We look for the share of Se replaced by S that brings the lattice parameter a of GeSe (single layer) to 3.7723 Å within 0.0100 Å, using PBE in GPAW. The set of possible settings consists of 0, 25, 50, 75 and 100 % and nothing in between.

We start at 50 % and obtain 3.8591 Å. That is too high, and one run does not show which way to go, so we try 100 %. It gives 3.6852 Å.

A linear estimate puts the target at about 75 %. The closest available setting is 75 %, which yields 3.7698 Å. We accept this result, since it falls within the tolerance around the target 3.7723 Å. The search ends after three runs.